Among 11 crystals of space group P4/nmm, we seek one whose elastic constant C12 is 44 GPa, to within 9 GPa. Runs in UPET with PET-OMat-S give the elastic constant C12 candidate by candidate.

Earlier calculations give the mean nearest-neighbour distance of each candidate:

| candidate | mean nearest-neighbour distance (Å) |
|---|---|
| TaRh | 2.63 |
| NaCuS | 2.59 |
| NbRuN | 2.11 |
| CuAuAs | 2.51 |
| NiPd2IrGe2 | 2.44 |
| ThAs2 | 2.95 |
| CoRuAs | 2.36 |
| RbLiSe | 2.94 |
| LaAgSb2 | 3.06 |
| NaEuInHg | 3.31 |
| HfTiSi | 2.70 |

Earlier results for crystals of space group P4/nmm show a trend: as the mean nearest-neighbour distance grows, the elastic constant C12 mostly falls. This trend steers the choice of the next candidate.

We start with TaRh. Its elastic constant C12 comes out as 226 GPa. That is too high, so the next candidate has a larger mean nearest-neighbour distance: NaEuInHg, at 3.31 Å. It gives 9 GPa. A linear estimate points to a mean nearest-neighbour distance of roughly 3.20 Å. The closest remaining candidate is LaAgSb2, with 3.06 Å. It yields 45 GPa. This is the crystal sought. The search takes three runs in all.